# Which of the crystals of three elements has the desired band gap?

Here, 9 crystals of three elements are candidates for a band gap of 1.295 eV, with a tolerance of 0.050 eV. Their band gaps are calculated singly with r2SCAN+D3(BJ), run in VASP, until one fits. The crystal structures used here had previously been relaxed with PBEsol.

As a guide, the following table gives the mean atomic mass of each crystal, already known.

```
candidate  structure  mean atomic mass (u)
In2SbAs        P-4m2                   107
BaAg2Pb         R-3m                   140
Ga2BiAs          R3m                   106
Ga3In2As5        R3m                    81
Cd2SeS           R3m                    84
Al3SbAs2        P3m1                    59
NaInO2          R-3m                    42
NaSn2As2        R-3m                    82
CaSnO3           R-3                    41
```

In crystals of three elements, as earlier calculations show, a higher mean atomic mass mostly coincides with a smaller band gap. The search takes this tendency as its guide.

The search starts with In2SbAs, which gives 0.000 eV. Since the value is too low, the next candidate should have a lower mean atomic mass. Ga3In2As5, with 81 u, gives 0.220 eV. The result falls short of the target, and the search turns to a lower mean atomic mass. The choice is NaInO2, at 42 u, which yields 1.313 eV. The search is complete: NaInO2 gives 1.313 eV, close enough to 1.295 eV. In total, three runs were needed.